# Finding the biaxial strain in its plane at which WTeSe (single layer) reaches a target mean nearest-neighbour distance

At which biaxial strain in its plane does the mean nearest-neighbour distance of WTeSe (single layer) reach 2.5790 Å, within 0.0020 Å? We answer this with LDA calculations in GPAW. The available settings are 0, +1.2, +2.4 and +4.8 %. Runs at any other setting are not possible.

We start at 0 %. The result is 2.5720 Å. The last run gives a value that is too low. The next setting follows from the fact that stretching a crystal usually moves its atoms apart. It is +1.2 %, and it gives 2.5792 Å. That is within the tolerance, so the search stops here. If we interpolate between the runs, we get 2.5790 Å exactly at about +1.17 %.